For BaClF (P4/nmm), the pressure is adjusted until the mean nearest-neighbour distance comes to 2.7649 Å, within 0.0020 Å. The mean nearest-neighbour distance is calculated with PBEsol+D3 in SIESTA. Runs are available only at 0, 0.5, 1 and 2 GPa.

The first run, at 1 GPa, gives 2.7790 Å. The last result was too high. The next setting was chosen on the side indicated by a known effect. That effect is that pressure usually brings the atoms closer together. With 2 GPa, the value is 2.7640 Å. The target of 2.7649 Å is reached within the tolerance. The search ends here after two runs. By interpolation, the setting for exactly 2.7649 Å is about 1.940 GPa.